For LaP (rock salt), we looked for the biaxial strain in the (001) plane at which the volume per atom was 25.7 Å³, give or take 0.1 Å³. We ran PBEsol in GPAW 26.7.0 at one setting after another. We restricted ourselves to -2.4, -1.2, 0, +1.2 and +2.4 %, because no calculations could be carried out at any other setting.

We began with a run at 0 %, which gave 26.8 Å³. At this point the value was too high. We knew that stretching a crystal usually gives it more volume, so we chose -2.4 % as the next setting, on the side that this pointed to. It gave 25.7 Å³. This met the target of 25.7 Å³ within the tolerance, so we stopped.